Picking a crystal by its band gap from crystals that contain selenium

The question is which of 10 crystals that contain selenium has a band gap of 0.8 eV, to within 0.1 eV. To answer it, we calculate the band gap candidate by candidate, using r2SCAN+SOC in the unnamed plane-wave code. The crystal structures themselves come from an earlier relaxation with HSE06, a separate method. Before we start, the table shows the known mean atomic mass of every candidate.

| candidate | mean atomic mass (u) |
|---|---|
| Mg2Zn2HgSe5 (I-4m2) | 77 |
| ZnGaAgSe3 (Cm) | 80 |
| Cd4HgTe4Se (Imm2) | 124 |
| La2SeNF (C2/m) | 78 |
| ZnCd4Te4Se (I-4m2) | 110 |
| GaCdSbSe (R3m) | 96 |
| Zn3Hg2Se5 (Imm2) | 99 |
| Li2SeC2SN2 (P1) | 22 |
| Zn4BeTe2Se3 (Imm2) | 76 |
| Mg2Zn3TeSe4 (R3m) | 69 |

For crystals that contain selenium, a higher mean atomic mass mostly goes with a smaller band gap, as earlier results show. That helps us decide which candidate to try.

We start with Cd4HgTe4Se. Its band gap comes out as 0.4 eV. We are below the target, which points to a lower mean atomic mass. The next candidate is ZnCd4Te4Se, with a mean atomic mass of 110 u, and it gives 0.8 eV. So this is the crystal we were looking for, and the search stops here after two runs.